# Search over share of Zn replaced by In for a target lattice parameter c in Zn2BeS3 (P3m1)

Goal: a lattice parameter c of 9.5712 Å (within 0.0300 Å) for Zn2BeS3 (P3m1), reached by changing the share of Zn replaced by In. Calculations were done with PBEsol in GPAW. Only the settings 0, 5.56, 12.5 and 25 % were available for the runs.

Starting at 0 %, we obtained 9.0310 Å.

After the first run at the end of the range gave too low a value, the only settings left were on one side of it. We ran 5.56 % next. The result was 9.1274 Å.

Drawing a straight line through the last two results put the target near 31.2 %. The closest setting we could use was 25 %. It gave 9.5659 Å.

The value was within the tolerance, so we stopped after three runs.